### Adjusting biaxial strain in its plane to reach a target mean nearest-neighbour distance for C (single layer)

Goal: a mean nearest-neighbour distance of 1.465 Å for C (single layer), within 0.002 Å, by adjusting the biaxial strain in its plane. All runs use LCBOP in LAMMPS 22 Jul 2025. Calculations can be run at 0, +0.8, +1.6 and +3.2 %, but not at values in between or beyond these.

My first run is at 0 % and gives 1.420 Å. So far the result has been too low. Stretching a crystal usually moves its atoms apart, which is why I chose +1.6 % for the next run. The result was 1.443 Å. A straight line through the last two runs reaches the target at about +3.13 %. The nearest available setting is +3.2 %, which gives 1.465 Å. That is within the tolerance, so the search stops here.